Calculations with PBEsol in VASP are used to find the biaxial strain in the (0001) plane that brings the in-plane stress of Mg2Zn2SeS3 (P3m1) to 0.8 GPa within 0.2 GPa. Calculations are available only at the following settings: -1.6, -0.8, +0.8 and +1.6 %.

The starting point is -0.8 %. The result there is -0.9 GPa.
The value so far is too low. Since more stretching needs more tensile stress, the next run uses +1.6 %, which gives 1.8 GPa.
A straight line through the last two runs reaches the target at about +0.71 %. The nearest available setting is +0.8 %, which gives 0.9 GPa.
The result agrees with the target of 0.8 GPa within the tolerance, so no further runs are needed.